# Finding the pressure that gives ZrWN2 (P4/mmm) the Fermi velocity we want

For ZrWN2 (P4/mmm), we look for the pressure that brings the Fermi velocity to 6.32 ×10⁵ m/s, within 0.01 ×10⁵ m/s. Each run uses PBEsol in VASP 6.6.1. The runs are limited to 0, 1.5, 3 and 4.5 GPa, and nothing in between.

We start at 0 GPa and get 6.22 ×10⁵ m/s. Starting at an end of the range, we get a value that is too low. That leaves one direction to search in. 1.5 GPa comes next and gives 6.25 ×10⁵ m/s. If we draw a straight line through the last two points, it reaches the target near 5.0 GPa. We run the closest available setting, 4.5 GPa, and get 6.32 ×10⁵ m/s. We are within the tolerance now, so we can stop. In total it takes three runs.